Finding the pressure that gives MoP (WC type) a chosen volume per atom

The target is a volume per atom of 13.921 Å³ for MoP (WC type), within 0.020 Å³, and the variable to adjust is the pressure. Each run was a calculation with PBEsol in VASP. It should be said that runs could only be carried out at 0, 2, 4 and 6 GPa, and no intermediate settings were considered.

At 0 GPa, the first calculation gives 14.144 Å³. It is known that pressure lowers the volume per atom. As the result up to this point was too high, this pointed towards 4 GPa, which gave 13.912 Å³. The result is within the tolerance of the target, so the search finished after two runs.